## Tuning the volume per atom of Ba2SrTi3O9 (P3m1) through the strain along [1-100] under uniaxial stress

The question was which strain along [1-100] under uniaxial stress brings the volume per atom of Ba2SrTi3O9 (P3m1) to 13.085 Å³, give or take 0.010 Å³. I answered it with PBE runs in VASP. The calculations can only be done at -2, -1, 0, +1 and +2 %, so those are the values to pick from.

First I tried 0 %. The result was 13.121 Å³. The value is too high. From physics, stretching a crystal usually gives it more volume. So the next run uses -2 %. The result is 13.024 Å³. A straight line through the two latest results hits the target near -0.7 %. The nearest setting is -1 %, and there the result was 13.083 Å³. This lies within the tolerance of the target. The search took three runs.